Among 12 crystals that contain iron, we looked for one with a mean nearest-neighbour distance of 1.98 Å, allowing 0.02 Å, and evaluated the candidates one by one with PBE in VASP 6.6.1. The table gives the known mean atomic mass of every candidate.

| candidate | structure | mean atomic mass (u) |
|---|---|---|
| NdFeAuSi3 | P-6m2 | 80 |
| Mg6CdFeO8 | P4/mmm | 28 |
| FeTe | NiAs type | 92 |
| FeNiPtMo | P4mm | 101 |
| MnFeNi2PdPt3 | Amm2 | 115 |
| FeCo2Si | Heusler | 50 |
| TiFe2Pd | P4mm | 66 |
| MnFeNi | Cm | 56 |
| CsFeTe2 | C2/c | 111 |
| ScTa2FeO8 | Imm2 | 49 |
| YZrFe2Co2 | Imm2 | 68 |
| AlGaFe4Co6 | I4/mmm | 56 |

Among crystals that contain iron, a higher mean atomic mass has mostly gone with a larger mean nearest-neighbour distance in earlier results, and this guides which candidate to try. A first calculation for AlGaFe4Co6 yields a mean nearest-neighbour distance of 2.46 Å. Too high, so a lower mean atomic mass was needed next. ScTa2FeO8, with a mean atomic mass of 49 u, yields 1.99 Å. The result falls within the tolerance, so this is the crystal the search was looking for.